For GaSe (P6_3/mmc), the biaxial strain in the (0001) plane was sought at which the calculated volume per atom equals 24.9 Å³ within 0.1 Å³. All runs used vdW-DF-cx in SIESTA 5.4.2. Runs are restricted to -0.8, 0, +0.8 and +1.6 %.

Starting at +0.8 %, the calculation yields 25.1 Å³. It is known that stretching a crystal usually gives it more volume. With the current value too high, -0.8 % is chosen next and yields 24.6 Å³. Joining the last two runs by a straight line gives an estimate of about +0.16 %, and the closest setting that can be used, 0 %, gives 24.9 Å³. Since this is within the tolerance, no further runs are needed, and the search is complete after three runs.

Listed in the following table, in the order in which they were carried out, are all runs described above.

```
strain (%),volume per atom (Å³)
0.8,25.1
-0.8,24.6
0,24.9
```